Reaching a target lattice parameter c in AlAgTe2 (I-42d) by adjusting the share of Te replaced by Se

Using PBEsol in GPAW 26.7.0, we look for the share of Te replaced by Se that brings the lattice parameter c of AlAgTe2 (I-42d) to 12.137 Å, with a tolerance of 0.050 Å. The available settings are limited to 0, 50, 75 and 100 %.

The first calculation is done at 50 %. It comes out at 11.525 Å. Too low so far. To see which way the value moves, we make a second run at 100 %, which gives 11.043 Å.

That moved away from the target. The next run is on the other side, at 0 %, and gives 12.113 Å. The result is close enough to the target, so we are done after three runs.